The volume per atom of TiGeO4 (Pmmm) as a function of the strain along [100] under uniaxial stress

For TiGeO4 (Pmmm), the aim is a volume per atom of 9.84 Å³, within 0.01 Å³, and the quantity to be varied is the strain along [100] under uniaxial stress. The calculations were carried out at the rigid-ion Morse level in LAMMPS 22 Jul 2025. Calculations are, however, available only at -2, -1, 0, +1 and +2 %, so the answer must be drawn from these settings alone.

Starting at +1 %, one obtains 9.96 Å³. It is known that stretching a crystal usually gives it more volume. As the result obtained so far is too high, the search moves accordingly to -1 %, where the value is 9.88 Å³. Drawing a straight line through the two most recent results, one expects the target at roughly -2.0 %. At -2 %, the nearest available setting, the value is 9.84 Å³. This agrees with the target of 9.84 Å³ to within the tolerance, and the search ends after three runs.